## TiSiC2 (P6_3mc): density against biaxial strain in the (0001) plane

The biaxial strain in the (0001) plane is sought at which TiSiC2 (P6_3mc) has a density of 3.47 g/cm³, with a tolerance of 0.01 g/cm³. Calculations with PBE in VASP 6.6.1 decide the question. Runs can be performed at -2, -1, 0, +1 and +2 %, and at no other setting.

The search begins at -1 %, where the value obtained is 3.55 g/cm³.

It is known that stretching a crystal usually lowers its density. With the present value too high, the next run uses +1 % and gives 3.47 g/cm³.

The deviation from 3.47 g/cm³ is within the tolerance. The search is complete after two runs.